We wish to know the pressure at which the lattice parameter c of ZrHfSnO6 (P3m1) comes to 9.011 Å, give or take 0.008 Å. Calculations with PBE, carried out in VASP, will settle the question. It should be borne in mind that the computations are limited to 0, 2.5, 5 and 7.5 GPa.

The opening run is made at 7.5 GPa, and it returns 8.947 Å.

Our value is too low at this stage. Since pressure usually shortens the lattice parameters, the next setting to try is 2.5 GPa, and it gives 9.025 Å.

With the target bracketed by 2.5 GPa and 7.5 GPa, the next trial is at 5 GPa, which returns 8.985 Å.

The neighbouring settings 2.5 GPa and 5 GPa give results on either side of the target of 9.011 Å, and neither is within the tolerance. Of the two, 2.5 GPa comes closer, with 9.025 Å. If the result varied linearly between them, the target would be reached at about 3.4 GPa.

For reference, the following table gathers every run made in this exercise, in the order performed.

| pressure (GPa) | c (Å) |
|---|---|
| 7.5 | 8.947 |
| 2.5 | 9.025 |
| 5 | 8.985 |